## Finding a target ionisation energy among films with (110) faces

Using RPBE in SIESTA, the ionisation energy was calculated for one candidate at a time, to find which of 12 films with (110) faces reaches 7.02 eV, within 0.20 eV. The geometries used here come from an earlier relaxation with PBEsol, not with the method that produced the tabulated values. Previous calculations already provide the band gap for all candidates. They are collected in the table.

| candidate | crystal structure | film | band gap (eV) |
|---|---|---|---|
| BaZnF4(110) | Cmc2_1 | 12.1 Å | 5.30 |
| YSc2N3(110) | I4/mmm | 4.6 Å | 0.37 |
| SiO2(110) | – | 9 Å, O at the surface | 3.43 |
| ZrHfO4(110) | I4_1/a | 5.4 Å | 2.90 |
| ScPO4(110) | I4_1/amd | 4.7 Å | 4.13 |
| AlN(110) | zinc blende | 6.2 Å | 2.63 |
| Si3Ge2(110) | C2/m | 7.7 Å, H-capped | 1.61 |
| CuBr(110) | zinc blende | 7.9 Å | 1.57 |
| ReMoTe2S2(110) | Imm2 | 10.0 Å | 0.20 |
| BN(110) | zinc blende | 3.8 Å | 0.49 |
| ScN(110) | rock salt | 6.3 Å | 0.94 |
| TiO2(110) | C2/m | 7.1 Å | 2.84 |

Within films with (110) faces, the band gap and the ionisation energy have mostly risen together in earlier results: a larger band gap, a higher ionisation energy. That helps decide where to look.

The first candidate is YSc2N3(110), whose ionisation energy comes out at 2.46 eV. The result lies below the target. We therefore moved to a larger band gap and tried ScPO4(110) (4.13 eV), which gives 7.62 eV. A linear estimate from the last two results points to a band gap near 3.69 eV. The closest remaining candidate is SiO2(110), at 3.43 eV, which yields 7.59 eV. Since the value is too high, the next candidate should have a smaller band gap. That is TiO2(110), at 2.84 eV, and it yields 7.10 eV. This crystal meets the target of 7.02 eV and is the one we wanted. The search took four runs.